The task is to find, among 11 crystals of space group P2/m, one whose transverse speed of sound is 1.6 km/s within 0.1 km/s. Candidates are calculated one by one with PET-OMat-S, using UPET. Earlier calculations give the mean nearest-neighbour distance of each candidate, as listed in the following table.

| candidate | mean nearest-neighbour distance (Å) |
|---|---|
| Y3Sc2InN6 | 2.33 |
| Sc2AlIn3N6 | 2.22 |
| BaCaMg4P4 | 2.70 |
| Zr6HfRuN8 | 2.24 |
| CdAuPdPt | 2.86 |
| Sc7AlN8 | 2.22 |
| TiTaAl4 | 2.73 |
| Al3Co2Ag | 2.48 |
| Fe5Ni3Pt2 | 2.52 |
| FeRuSb4 | 2.58 |
| HfWMo2N4 | 2.20 |

Earlier results for crystals of space group P2/m show that those with a larger mean nearest-neighbour distance mostly have a lower transverse speed of sound. This trend guides the choice of candidates.

We begin with FeRuSb4, which gives 2.8 km/s.

Above the target as it is, this result calls for a crystal with a larger mean nearest-neighbour distance. The choice falls on TiTaAl4, with 2.73 Å, which gives 3.5 km/s.

The result for TiTaAl4 moved away from the target, against the rule of thumb, so the mean nearest-neighbour distance is evidently not all that counts. The search therefore continues. With the last value too high, CdAuPdPt is taken next, as its mean nearest-neighbour distance (2.86 Å) is larger. The calculation yields 1.6 km/s.

The crystal sought is therefore this one, found within the tolerance of the target after three runs.